The biaxial strain in the (0001) plane is sought at which the mean nearest-neighbour distance of Si6Ge (R3m) reaches 2.3633 Å, within 0.0009 Å. This is answered by calculations with PBEsol in VASP. Only the settings -1, 0, +1 and +2 % are available for runs.

The search is started at +2 %. The result is 2.3675 Å.

0 % is chosen next. The reason is that the current value is too high and stretching a crystal usually moves its atoms apart. The run at 0 % gives 2.3572 Å.

From a linear estimate, the target is expected near +1.2 %. So +1 % is used, as the closest setting. The result is 2.3629 Å.

The result is close enough to 2.3633 Å, and the search is complete.